This memo tracks a search over 17 crystals of space group P6/mmm that contain hydrogen. Target volume per atom: 17.0 Å³, within 0.6 Å³. Runs use PBE in the unnamed code, one crystal at a time. Candidates and their known mean atomic mass:

| candidate | mean atomic mass (u) |
|---|---|
| Sn2H | 79.48 |
| MgB2H | 11.73 |
| B2AsH2 | 19.71 |
| PtH5 | 33.35 |
| TiBH | 19.89 |
| HCl | 18.23 |
| HgH3 | 50.90 |
| NbH8 | 11.22 |
| Os3H2 | 114.54 |
| ScH5 | 8.33 |
| Hf3H8 | 49.41 |
| Tl2Sn2H5 | 72.36 |
| CoSbH4 | 30.79 |
| CsH4 | 27.39 |
| Zr2H3 | 37.09 |
| Ca2H3 | 16.64 |
| Sr3CuH2 | 54.74 |

Earlier results for crystals of space group P6/mmm that contain hydrogen show that a higher mean atomic mass mostly goes with a larger volume per atom. This guides the choice.

Start: PtH5, with a volume per atom of 10.0 Å³. Too low, so we look for a higher mean atomic mass. Sn2H has 79.48 u. It gives 21.9 Å³. A straight line through the last two results puts the target at a mean atomic mass of about 60.49 u. Of those left, Sr3CuH2 comes nearest (54.74 u). It gives 25.4 Å³. The run on Sr3CuH2 did not follow the mean atomic mass trend. The result moved away from the target. The search goes on. Since the value is too high, the next candidate is Zr2H3, with a lower mean atomic mass of 37.09 u. Its result is 16.9 Å³. That matches the target of 17.0 Å³. This is the crystal sought.